Suppose we need the band gap of Si2GeN4 (Cc) to be 5.21 eV, to within 0.01 eV. At which biaxial strain in the (001) plane does that happen? Calculations with GLLB-SC in GPAW 26.7.0 can tell us. As a preparation step, all crystal structures were relaxed with PBE. Keep in mind that runs can only be done at the following settings: -3, -2, -1 and 0 %.

To begin, a run at 0 % yields 5.03 eV. At this point the search has one direction open: the first run used an end setting and its value was too low. So -2 % is next, and it gives 5.23 eV. The target lies between the results at -2 % and 0 %, so the next run is at -1 %, between the two. It gives 5.17 eV. At the end we have to accept that no setting fits. The target, 5.21 eV, falls between the results for the neighbouring settings -2 % and -1 %, and neither is within the tolerance. Closest is -2 %, at 5.23 eV. If we join the two results with a straight line, it crosses the target at about -1.7 %.